For FeCoSn2 (P6/mmm), the mean nearest-neighbour distance should reach 2.6477 Å, within 0.0010 Å. The biaxial strain in the (0001) plane needed is found with MACE-MPA-0 in MACE. The choice is limited to 0, +1.2, +2.4 and +3.6 %, since runs are possible only there.

The first result, at +3.6 %, is 2.6535 Å. So far the result is too high, and stretching a crystal usually moves its atoms apart. The search therefore continues with +1.2 %, giving 2.6364 Å. The last two runs, joined by a straight line, point to about +2.8 %. At +2.4 %, the nearest available setting, the value is 2.6472 Å. The search therefore ends, since the result is within the tolerance.